ZnTl2GeSe4 (I-42m) and biaxial strain in the (001) plane: a step-by-step search for a wanted minimum direct gap

Our question is at what biaxial strain in the (001) plane the minimum direct gap of ZnTl2GeSe4 (I-42m) reaches 0.19 eV, allowing a tolerance of 0.01 eV. To answer it, we run calculations with PBEsol in VASP. Only -2, -1, 0, +1 and +2 % are available as settings for the runs, and any answer must be chosen from among them.

At 0 %, the starting point of the search, the result is 0.23 eV.
The value is above the target. Since one run does not show the direction, we try +2 % next and get 0.32 eV.
A straight line through the last two runs reaches the target at about -0.9 %. The nearest setting available is -1 %, and it gives 0.19 eV.
This is close enough to 0.19 eV to count as a match, so no further runs are needed. In total we made three runs.